The question was at which share of In replaced by Al the lattice parameter a of InAs (zinc blende) reached 5.898 Å, within 0.020 Å. We answered it with PET-MAD-S 1.6 calculations in UPET. We could run the calculations at 0, 25, 50, 75 and 100 % and at no other settings.

A first run at 0 % came out at 6.103 Å.

The first run had used the setting at one end of the range. Its result was too high. Only settings on one side were left. The next was 50 %. It gave 5.888 Å.

The target was 5.898 Å, and this result fell within the tolerance. The search ended.